You want to know what pressure brings the volume per atom of ZrHf2N2 (R3m) to 13.640 Å³, give or take 0.030 Å³. I find out with PBEsol in ABINIT. The available runs cover 0, 2.5, 5 and 10 GPa, with nothing in between.

I start at 10 GPa and get 13.223 Å³. The value so far is too low. Since pressure lowers the volume per atom, I move to 2.5 GPa, which gives 13.647 Å³. At 2.5 GPa I get 13.647 Å³, which is within range of 13.640 Å³. That takes two runs. Interpolating between the runs, exactly 13.640 Å³ would come at about 2.62 GPa.